**Electron affinity across films that contain nitrogen: a screening study**

This search covers 14 films that contain nitrogen, and the aim is an electron affinity of 4.16 eV within 0.08 eV. Candidates are calculated one by one with LDA in GPAW. Structures used here come from an earlier relaxation with r2SCAN.

Earlier calculations give the band gap of each candidate, as listed below.

```
candidate         crystal structure    film  band gap (eV)
AlGa2B3N6(010)                   Cm   4.3 Å          0.577
Al2PN(11-20)                    R3m   8.7 Å          0.717
GaAlN2(11-20)                  P3m1   4.7 Å          1.570
Ga3AlN4(010)                     Cm   7.9 Å          1.949
Si3N4(0001)                  P6_3/m   4.4 Å          1.300
AlGa2N3(100)                 Cmc2_1  14.2 Å          2.381
ZrBN2Cl(100)                  I-4m2   7.8 Å          2.293
Al2GaN3(11-20)                P-3m1   8.7 Å          0.598
AlBN2(11-20)                   P3m1   8.6 Å          2.777
Ga2AsN(11-20)                   R3m   3.6 Å          1.969
Al2GaB3N6(10-10)               P31m  12.8 Å          2.575
AlB3P2N2(010)                    Cm   7.6 Å          0.754
ScGaN2(11-20)                  P3m1   6.7 Å          1.952
InN(10-10)                 wurtzite   6.1 Å          0.609
```

For films that contain nitrogen, earlier results point to a link: a larger band gap usually comes with a smaller electron affinity. The search uses this as a guide.

1. First in line is Ga2AsN(11-20), whose electron affinity is 3.71 eV.
2. This is too low, so a crystal with a smaller band gap is next: GaAlN2(11-20), with 1.570 eV. It gives 4.15 eV.

This crystal is the one the search was looking for, found after two runs.